**A target Fermi velocity among crystals of space group R3m that contain nitrogen**

Aim: among 11 crystals of space group R3m that contain nitrogen, find one with a Fermi velocity of 4.97 ×10⁵ m/s, within 0.20 ×10⁵ m/s. Candidates are calculated one by one with r2SCAN in the unnamed code.

The table lists the volume per atom of each candidate, as known from earlier calculations.

| candidate | volume per atom (Å³) |
|---|---|
| HfTaCN | 11.431 |
| TiNbN2 | 12.656 |
| Ti2SiN | 12.238 |
| ZrTaSiN | 14.668 |
| TaMoCN | 10.826 |
| ZrNbCN | 11.739 |
| HfTiN2 | 13.308 |
| ZrHfCN | 12.317 |
| Ti2GaN | 12.909 |
| Ti2AlN | 13.074 |
| TiTaCN | 10.400 |

Earlier results for crystals of space group R3m that contain nitrogen show that a larger volume per atom mostly goes with a lower Fermi velocity, which guides the choice.

TaMoCN comes first. Its Fermi velocity is 5.78 ×10⁵ m/s. This is too high. The next candidate should have a larger volume per atom. HfTaCN, at 11.431 Å³, gives 7.83 ×10⁵ m/s. The result for HfTaCN moved away from the target, against the rule of thumb, so volume per atom is not all that counts. The search goes on. To come down, the next choice is HfTiN2, whose volume per atom of 13.308 Å³ is larger. It gives 4.96 ×10⁵ m/s. With this result the search has found its crystal, after three runs.